Which of 12 crystals with the zinc-blende structure had a minimum direct gap of 0.89 eV, within 0.10 eV? The minimum direct gap was calculated for one candidate at a time with r2SCAN+SOC in VASP 6.6.1. For each candidate, the volume per atom was known from previous calculations. These values are collected in the following table.

\begin{tabular}{lr}
\hline
candidate & volume per atom (Å³) \\
\hline
CdTe & 35.282 \\
SiC & 10.326 \\
SnC & 16.188 \\
BP & 11.636 \\
InP & 25.702 \\
GaP & 20.259 \\
ZnTe & 28.594 \\
GaSb & 28.874 \\
BeTe & 22.712 \\
AlSb & 29.558 \\
SiGe & 21.407 \\
MgTe & 33.733 \\
\hline
\end{tabular}

Among crystals with the zinc-blende structure, a larger volume per atom had mostly gone together with a smaller minimum direct gap in earlier results. The search made use of this.

1. The calculation for SiGe, the first candidate, gave 2.07 eV.
2. With the result too high, the next pick was ZnTe, whose volume per atom was larger at 28.594 Å³. It gave 1.51 eV.
3. The value was too high, pointing to a larger volume per atom. The next candidate, MgTe with 33.733 Å³, gave 2.84 eV.
4. The result for MgTe moved away from the target, against the rule of thumb, so the volume per atom was not all that counted. The search went on. Since the value was above the target, CdTe was tried next, with a larger volume per atom of 35.282 Å³. The result was 0.89 eV.

This was the crystal in question, since its value lay within the tolerance of the target.